Pressure as a control on the density of GaAuTeS (R3m)

This search targets a density of 6.95 g/cm³, within 0.01 g/cm³, for GaAuTeS (R3m). The variable is the pressure, and PBE+D3(BJ) calculations in VASP supply each value. We restrict the runs to 0, 0.5, 1 and 1.5 GPa, and no intermediate settings are computed.

The first run, at 1.5 GPa, gives 7.13 g/cm³.

The search now has a value that is too high. Because pressure raises the density, it turns to 0.5 GPa, and this run produces 7.02 g/cm³.

The two most recent runs define a straight line that meets the target at about -0.14 GPa. The run at 0 GPa, the nearest available setting, gives 6.95 g/cm³.

The value now falls within the tolerance, which ends the search after three runs.